# Searching crystals that contain magnesium for a wanted minimum direct gap

The task is to find, among 9 crystals that contain magnesium, a crystal whose minimum direct gap is 5.19 eV to within 0.10 eV. The minimum direct gap is computed with PBEsol0 in the unnamed code, one crystal after another. Each crystal structure was first relaxed with PBEsol, and the calculations started from these geometries. The following table gives the known mean atomic mass of each candidate.

| candidate | structure | mean atomic mass (u) |
|---|---|---|
| MgCr2O4 | I4_1/amd | 27.5 |
| MgZn4O5 | R3m | 36.6 |
| Mg3CdTe4 | P-4m2 | 87.0 |
| Mg3ZnO4 | P4/mmm | 25.3 |
| MgHg4Te4Se | R3m | 141.6 |
| Mg3ZnO4 | Pm-3m | 25.3 |
| Mg2SeS | P3m1 | 39.9 |
| Mg2HfTiO6 | Fm-3m | 37.1 |
| Mg3Sb2 | P-3m1 | 63.3 |

Earlier results for crystals that contain magnesium show that those with a higher mean atomic mass mostly have a smaller minimum direct gap. We use this to decide which candidate to try next.

1. The first calculation, for Mg3ZnO4 (Pm-3m), gives 5.90 eV.
2. The value exceeds the target. Next is Mg2SeS, with a higher mean atomic mass, namely 39.9 u. The calculation gives 4.42 eV.
3. Drawing a straight line through the last two results, we expect the target at a mean atomic mass of roughly 32.3 u. We take MgZn4O5 (36.6 u) and obtain 3.31 eV.
4. Against the expected trend, MgZn4O5 takes us further from the target. The mean atomic mass alone does not decide the outcome, and we go on. As the value falls short of the target, the next candidate is chosen with a lower mean atomic mass. This is MgCr2O4 (27.5 u), which yields 5.17 eV.

That makes it the crystal we set out to find.